Here I determine the thickness of a film with (110) faces at which Cs2SnCl6 (Fm-3m) reaches a minimum direct gap of 3.13 eV, within 0.03 eV, by calculation with PBEsol in VASP 6.6.1. For the calculations, I am limited to 3.7, 7.3, 11 and 14.6 Å.

A first run at 11 Å yields 2.67 eV. Too low. I need a second run to see which way to move, and at 3.7 Å I obtain 3.14 eV. I am now within the tolerance of the target and stop after two runs.